Which of 14 crystals of space group R3 has a density of 4.77 g/cm³, to within 0.10 g/cm³? We calculate the density for one candidate at a time, using PBEsol in VASP. We can make use of the mean atomic mass, which is known for every candidate and given in this table.

<table>
<tr><th>candidate</th><th>mean atomic mass (u)</th></tr>
<tr><td>InCuSi2O6</td><td>33</td></tr>
<tr><td>SrCe2PbO6</td><td>67</td></tr>
<tr><td>Al2Hg3S6</td><td>77</td></tr>
<tr><td>BaSrLaRuO6</td><td>56</td></tr>
<tr><td>Co6PdPtSi8</td><td>55</td></tr>
<tr><td>AlCuSn2O6</td><td>42</td></tr>
<tr><td>ScGaBi2O6</td><td>63</td></tr>
<tr><td>NbMn2NiO6</td><td>36</td></tr>
<tr><td>Li2ZnCdF6</td><td>31</td></tr>
<tr><td>NaLiMoSnO6</td><td>34</td></tr>
<tr><td>Nb3AlCuMo3</td><td>82</td></tr>
<tr><td>Ti3VO6</td><td>29</td></tr>
<tr><td>TiMnCr2O6</td><td>30</td></tr>
<tr><td>NaHgAs3O6</td><td>49</td></tr>
</table>

A helpful pattern from earlier results on crystals of space group R3 is that a higher mean atomic mass usually comes with a higher density. We follow it when choosing.

Our first calculation is for Al2Hg3S6, and it gives 5.34 g/cm³.

We are above the target, so we go to SrCe2PbO6, whose mean atomic mass is lower at 67 u. This gives 6.92 g/cm³.

Against the rule of thumb, SrCe2PbO6 takes us further from the target. This shows that mean atomic mass is not the only thing that matters, but we continue. Since the value is too high, we look for a lower mean atomic mass. AlCuSn2O6 has 42 u, and its result is 6.44 g/cm³.

That is too high, so we pick a crystal with a lower mean atomic mass: Ti3VO6, whose mean atomic mass is 29 u. It gives 4.79 g/cm³.

The result is near enough to 4.77 g/cm³, and this crystal is the one we wanted.